The task is to find, among 8 crystals with the rock-salt structure that contain tellurium, a crystal whose lattice parameter a is 6.0819 Å to within 0.0200 Å. Each candidate is calculated in turn with PET-OMAD-S, using UPET 0.3.1. To guide the choice, the table below lists the mean atomic mass of each candidate, which is already known.

```
candidate	mean atomic mass (u)
PbTe	167.40
ZnTe	96.49
InTe	121.21
BaTe	132.47
AsTe	101.26
SnTe	123.16
YTe	108.25
GeTe	100.11
```

Since earlier results for crystals with the rock-salt structure that contain tellurium show that those with a higher mean atomic mass mostly have a larger lattice parameter a, we let the mean atomic mass guide our choice.

We begin the search with BaTe, obtaining a lattice parameter a of 6.9446 Å. Since we are above the target, the next candidate should have a lower mean atomic mass. We choose ZnTe, whose mean atomic mass is 96.49 u, and get 5.6603 Å. A straight line through the last two results puts the target at a mean atomic mass of about 108.30 u. Nearest remaining: YTe (108.25 u), which gives 6.0694 Å. At 6.0694 Å, the result for YTe meets the target of 6.0819 Å, and the search is complete after three runs.